The aim was to identify, among 13 crystals that contain bromine, a crystal whose volume per atom is 15.487 Å³ to within 1.000 Å³, with each candidate calculated in turn by PBEsol in VASP 6.6.1.

The table below gives the known mean atomic mass for all candidates.

| candidate | structure | mean atomic mass (u) |
|---|---|---|
| Ga2PBr | P4/mmm | 62.6 |
| Ba4GeBr4 | P-43m | 104.6 |
| Rb2K2Br2O | I4/mmm | 60.7 |
| NaLi3AgBr2Cl3 | Imm2 | 41.8 |
| MgHgPBr | R3m | 83.9 |
| KAgBr2 | Pmmn | 76.7 |
| CsRbInAgBr6 | F-43m | 92.0 |
| Cs3InBr6 | Fm-3m | 99.3 |
| Li6Br3N | P-3m1 | 29.5 |
| Li3Ag3BrCl5 | P3m1 | 50.1 |
| KBrO3 | R3m | 33.4 |
| K2BrCl | R-3m | 48.4 |
| AuSbAsBr | R3m | 118.4 |

In earlier results for crystals that contain bromine, crystals with a higher mean atomic mass mostly had a larger volume per atom as well, which guides the selection here.

1. The first candidate is Cs3InBr6, with a calculated volume per atom of 42.511 Å³.
2. Being too high, this led us to a candidate with a lower mean atomic mass, namely Li6Br3N (29.5 u), for which the calculation gives 15.892 Å³.

The search therefore ends with this crystal, which is the one that was sought.